Calculations with GFN1-xTB in tblite were used to determine the shear strain between [001] and [110] for which GaAs (zinc blende) reaches a maximum zone-centre phonon frequency without LO shift of 219.7 cm⁻¹, within 0.9 cm⁻¹. The available runs are restricted to 0, +2.25, +4.5 and +6.75 %, and intermediate settings were not computed.

A first calculation at 0 % yields 213.1 cm⁻¹. With the first run at an extreme setting giving too low a value, there was only one way to go, and +4.5 % was run next, giving 222.1 cm⁻¹. From a straight line through the two latest points, the target should lie at about +3.3 %. The closest setting, +2.25 %, gives 217.5 cm⁻¹. Between the neighbouring settings +2.25 % and +4.5 % the result crosses the target of 219.7 cm⁻¹, but neither lies within the tolerance, so no available setting fits. Of the two, +2.25 % comes closest with 217.5 cm⁻¹, and a linear estimate puts the target at about +3.3 %.